The question for CuAuSn2 (P-3m1) is which strain along [0001] under uniaxial stress gives a density of 10.221 g/cm³ within 0.009 g/cm³. Runs with PET-OMAD-S in UPET settle it. Only the settings -3, -1.5, 0, +1.5 and +3 % can be computed, and the search is restricted to them.

Starting from −3 %, the calculation returns 10.297 g/cm³. The current result is too high, and stretching a crystal usually lowers its density. The search accordingly continues with 0 % and obtains 10.195 g/cm³. The target lies between the results at −3 % and 0 %, so we run at −1.5 %, which lies between them. It gives 10.240 g/cm³. Between the neighbouring settings −1.5 % and 0 %, the result passes 10.221 g/cm³, but neither setting lands within the tolerance. The best available is −1.5 %, which gives 10.240 g/cm³. Interpolating linearly between the two results gives an estimate of about −0.9 %.